## Strain along [001] under uniaxial stress required for a target density in Ag2PdSn (Pm)

The aim was a density of 10.67 g/cm³ for Ag2PdSn (Pm), with a tolerance of 0.01 g/cm³, reached by varying the strain along [001] under uniaxial stress. All runs were done in VASP at the PBEsol level. Runs were available for -3, -2, -1 and 0 %, and only for these.

The search began at 0 %, which gave 10.64 g/cm³. The result up to this point was too low, and stretching a crystal usually lowers its density. The search accordingly moved to -1 %, where the value was 10.67 g/cm³. This was within the tolerance, and the search ended after two runs.